# Candidates for a target minimum direct gap among crystals that contain nitrogen

Question: which of 10 crystals that contain nitrogen has a minimum direct gap of 2.386 eV, within 0.100 eV? The minimum direct gap is calculated with revPBE in SIESTA, one candidate at a time. All structures had been relaxed with PBEsol before these calculations.

Each candidate is listed with its mean atomic mass, which is already known.

| candidate | mean atomic mass (u) |
|---|---|
| Ge2SnN4 (R3m) | 45.7 |
| NaLiAsPN4 (I-4) | 24.0 |
| Sc2In2BN5 (R3m) | 40.0 |
| HfSi4GeN8 (F-43m) | 34.0 |
| Sc3Al2N5 (I4/mmm) | 25.9 |
| La8Te3Se3N4 (Pm) | 99.3 |
| ScAl4InN6 (Cm) | 29.3 |
| Al5GaN6 (P3m1) | 24.1 |
| ScAlInN3 (P3m1) | 38.1 |
| TiSi4GeN8 (F-43m) | 24.6 |

For crystals that contain nitrogen, earlier results indicate that the minimum direct gap is mostly smaller when the mean atomic mass is higher. This is used to select candidates. Starting with TiSi4GeN8 gives 3.231 eV. Above target, so the next choice is ScAlInN3, with a higher mean atomic mass of 38.1 u. It yields 2.325 eV. With a deviation from 2.386 eV inside the tolerance, this crystal is the one sought.